**Searching crystals of four elements for a target band gap**

Which of these 14 crystals of four elements has a band gap of 3.54 eV, to within 0.10 eV? We find out by calculating candidates one after another with WC in GPAW. Before these calculations, the structures were relaxed with a different method, r2SCAN.

Each candidate's mean atomic mass is known beforehand and is listed here.

\begin{tabular}{lr}
\hline
candidate & mean atomic mass (u) \\
\hline
TaVBi2O8 (P2/c) & 64.8 \\
RuMoCN (P6\_3mc) & 55.8 \\
MgCdPb2O4 (P4mm) & 76.9 \\
MgSc4ZnO8 (F-43m) & 28.4 \\
Si2GeSnO8 (Immm) & 31.3 \\
LaNi2B2C (I4/mmm) & 48.3 \\
KTeCN (Pbcm) & 48.2 \\
KNaNb2O6 (R3) & 34.4 \\
VMoSi3Ge (Amm2) & 50.6 \\
Mg2Hg2Te3S (Pmm2) & 108.1 \\
AlGaAg2S4 (I-4) & 55.1 \\
Al12CuAgIr2 (P3m1) & 55.0 \\
CdHgTeSe (Pmm2) & 129.9 \\
Ba2VBiN4 (P4mm) & 73.8 \\
\hline
\end{tabular}

Earlier work on crystals of four elements gives a useful rule of thumb: higher mean atomic mass, mostly smaller band gap. That is what steers the next pick.

1. Starting with KTeCN, we get a band gap of 2.77 eV.
2. We fell short, so the next pick has a lower mean atomic mass. That is Si2GeSnO8, with 31.3 u, giving 2.54 eV.
3. Against the rule of thumb, Si2GeSnO8 ends up further from the target. Mean atomic mass is only part of the picture, so the search goes on. Since the value is too low, we try MgSc4ZnO8, which has a lower mean atomic mass of 28.4 u. Result: 3.51 eV.

So this is the one, and the search ends here.